The task is to find, among 12 crystals of three elements, one whose band gap is 5.73 eV to within 0.20 eV. Each candidate is calculated in turn with PBE0 in the unnamed plane-wave code. The following table gives the known mean atomic mass of each candidate.

| candidate | mean atomic mass (u) |
|---|---|
| CsPbBr3 (cubic perovskite) | 116.0 |
| Mg3PN (Pm-3m) | 23.6 |
| CsSnI3 (cubic perovskite) | 126.5 |
| CdGeAs2 (I-42d) | 83.7 |
| LaAlO3 (R-3c) | 42.8 |
| CsSnI3 (P4/mbm) | 126.5 |
| GaIn3P4 (P-4m2) | 67.3 |
| KNiF3 (cubic perovskite) | 31.0 |
| Tl4HgI6 (P4/mnc) | 161.8 |
| TlGaSe2 (C2/c) | 108.0 |
| BaLiF3 (cubic perovskite) | 40.3 |
| GaAl3As4 (Amm2) | 56.3 |

For crystals of three elements, earlier results suggest that the band gap tends to be smaller when the mean atomic mass is higher. We let this guide the search. Our first choice is BaLiF3, which gives 9.50 eV. This is too high, so we turn to a crystal with a higher mean atomic mass: TlGaSe2, with 108.0 u. It gives 2.45 eV. The linear estimate from the last two results is a mean atomic mass of about 76.5 u. We take CdGeAs2, whose mean atomic mass of 83.7 u is nearest, and obtain 0.99 eV. Here the guide fails, since CdGeAs2 moved away from the target. The mean atomic mass is only part of the story, so we keep searching. We are below the target, so we move to LaAlO3, with a lower mean atomic mass of 42.8 u. Its result is 5.66 eV. That matches the target of 5.73 eV, and the search is complete.